At which pressure does the lattice parameter a of Sr2NbBiO6 (P4/mmm) reach 4.23 Å, within 0.01 Å? I answer this with PBE calculations in Quantum ESPRESSO 7.5. Runs are available at 0, 5, 10 and 20 GPa and at no other settings.

I start at 0 GPa and obtain 4.28 Å. My current result is too high, and pressure usually shortens the lattice parameters. I therefore chose 5 GPa and obtained 4.22 Å. This meets the target within the tolerance, which ends the search after two runs.